Calculations with revTPSS in VASP, made for one candidate at a time, are used to identify which of 10 crystals that contain tin has a band gap of 1.17 eV, within 0.08 eV. Before these calculations, all structures had been relaxed using PBEsol. The mean atomic mass is already known for every candidate and is listed below.

```json
[
  {"candidate": "GeSn3O8", "structure": "Cmmm", "mean atomic mass (u)": 46.4},
  {"candidate": "SrTiSnPbO6", "structure": "P4mm", "mean atomic mass (u)": 55.7},
  {"candidate": "Sn2CO", "structure": "R-3m", "mean atomic mass (u)": 66.4},
  {"candidate": "SnSiO4", "structure": "P2", "mean atomic mass (u)": 35.1},
  {"candidate": "Co3Pd4Sn4", "structure": "P3m1", "mean atomic mass (u)": 97.9},
  {"candidate": "Ti2SnPbO6", "structure": "P4/mmm", "mean atomic mass (u)": 51.8},
  {"candidate": "SrCaSn", "structure": "Pnma", "mean atomic mass (u)": 82.1},
  {"candidate": "Cd5SnO6", "structure": "P31m", "mean atomic mass (u)": 64.7},
  {"candidate": "Ni4CuAgSn2", "structure": "P4/mmm", "mean atomic mass (u)": 80.5},
  {"candidate": "AgAu2Sn", "structure": "F-43m", "mean atomic mass (u)": 155.1}
]
```

Previous results show a trend within crystals that contain tin: a higher mean atomic mass mostly goes with a smaller band gap. The search uses this to choose.

The search starts with Sn2CO, whose band gap is found to be 0.00 eV. The value is below the target. Moving to a lower mean atomic mass, the search turns to SnSiO4 (35.1 u), which gives 2.64 eV. Joining the last two results by a straight line gives a mean atomic mass of roughly 52.5 u for the target. With a mean atomic mass of 51.8 u, Ti2SnPbO6 is the closest of those left, and its result is 1.22 eV. Since its value falls within the tolerance, this crystal is the one sought.